Screening crystals that contain niobium by mean nearest-neighbour distance

Question: which of 13 crystals that contain niobium has a mean nearest-neighbour distance of 1.9081 Å, within 0.0300 Å? The mean nearest-neighbour distance is calculated with PBE in VASP 6.6.1, one candidate at a time.

The table lists the known mean atomic mass of each candidate.

```
candidate    structure  mean atomic mass (u)
NbFeS4            Cmmm                  46.2
TiNb2WO8            Pm                  45.5
Hf2TaNbC4         Imma                  84.9
LaYTaNbO8           P2                  52.5
Zr4HfTaNbN7         Cm                  65.4
Ta2NbVC4         P-6m2                  69.2
NbWO4             Pmmm                  56.8
Ti2NbAl3Co2       Pmm2                  48.4
BaCaTiNbO6        P4mm                  41.4
TaNbCN          Pmn2_1                  75.0
Li2NbCo3O8      P6_3mc                  29.4
K2TaNbS6        P4/mmm                  54.4
TiNbO4          Pca2_1                  34.1
```

Guide: among crystals that contain niobium, earlier results link a higher mean atomic mass with a larger mean nearest-neighbour distance in most cases.

The first candidate is Ti2NbAl3Co2. Its mean nearest-neighbour distance comes out as 2.5905 Å. Since the value is too high, the next candidate has a lower mean atomic mass: Li2NbCo3O8, with 29.4 u. Result: 1.8889 Å. That is the crystal we were looking for, found after two runs.